**A search among crystals of three elements for a target effective hole mass**

Calculations with r2SCAN in VASP are used to find, among 10 crystals of three elements, a crystal with an effective hole mass of 0.914 mₑ, within 0.060 mₑ. The candidates are treated one at a time. The calculations were performed on crystal structures that had first been relaxed with PBE.

Values of the band gap, obtained in earlier calculations, are available for all candidates and are given below.

| candidate | band gap (eV) |
|---|---|
| Li5Br4Cl (I4/mmm) | 5.9 |
| Li3AsO4 (Pmn2_1) | 4.8 |
| Y3Si6N11 (P4bm) | 3.5 |
| K2NaCl3 (I4/mmm) | 5.6 |
| LaNbO4 (Pmc2_1) | 3.1 |
| AlAsO3 (R3m) | 4.2 |
| Si4SnC5 (P3m1) | 1.2 |
| Sc3InN4 (C2/m) | 1.4 |
| MgZn4S5 (R3m) | 2.7 |
| MgSiO3 (R3c) | 5.9 |

As earlier results for crystals of three elements show, those with a larger band gap mostly have a larger effective hole mass as well, and this relationship informs the order in which candidates are examined.

The search begins with MgZn4S5, for which the calculation gives 0.518 mₑ.

To raise the result, a candidate with a larger band gap is selected, namely Y3Si6N11 (3.5 eV). It yields 1.574 mₑ.

A linear estimate from the last two results puts the target near a band gap of 3.0 eV. The closest remaining candidate is LaNbO4 (3.1 eV), which yields 1.337 mₑ.

After three runs, the search ends without a match. The results so far, read together with the rule that guided the search, place the wanted crystal at a band gap between 2.7 eV and 3.1 eV. However, none of the remaining candidates falls within this interval. The closest result was that of MgZn4S5, at 0.518 mₑ, against a target of 0.914 mₑ.